**Candidate search for a specified volume per atom among crystals of space group I4/mmm**

This search looked for a crystal among 8 crystals of space group I4/mmm whose volume per atom was 19.9 Å³ to within 0.3 Å³. Each candidate was calculated separately with MACE-MPA-0 in MACE.

The candidates and their known mean atomic mass were as follows.

```json
[
  {"candidate": "CaNi2P2", "mean atomic mass (u)": 44},
  {"candidate": "Ti2AlCu", "mean atomic mass (u)": 47},
  {"candidate": "Ca2Ni6P5", "mean atomic mass (u)": 45},
  {"candidate": "Al3InAs4", "mean atomic mass (u)": 62},
  {"candidate": "Y2BiO2", "mean atomic mass (u)": 84},
  {"candidate": "CaSe2", "mean atomic mass (u)": 66},
  {"candidate": "BaRu2As2", "mean atomic mass (u)": 98},
  {"candidate": "K2NiF4", "mean atomic mass (u)": 30}
]
```

Earlier results for crystals of space group I4/mmm showed that those with a higher mean atomic mass mostly had a larger volume per atom. This guided the choice of candidates. Starting with CaNi2P2, the result was 14.3 Å³. The result was below the target, so the next candidate had a higher mean atomic mass. This was Al3InAs4 (62 u), which gave 19.8 Å³. This crystal was accepted as the one sought, which ended the search.